The strain along [001] under uniaxial stress at which the band gap of K2Ag2TeSe (P4mm) equals 1.425 eV, to within 0.006 eV, is found by calculations in GPAW with HSE06@PBE. The geometries come from an earlier relaxation with PBEsol. Runs can be carried out at 0, +0.8, +1.6 and +2.4 % and at no other setting.

The search begins at 0 %, where the value is 1.441 eV.

The first run lies at a limit of the range, and its result is too high. Only one direction is left. The run at +1.6 % gives 1.386 eV.

A line through the last two points meets the target at about +0.47 %. The run at +0.8 %, the nearest setting, yields 1.413 eV.

Result: no setting is within the tolerance. The target 1.425 eV is bracketed by the neighbours 0 % and +0.8 %, but both miss it. Closest: +0.8 %, with 1.413 eV. Linear estimate for the target: about +0.46 %.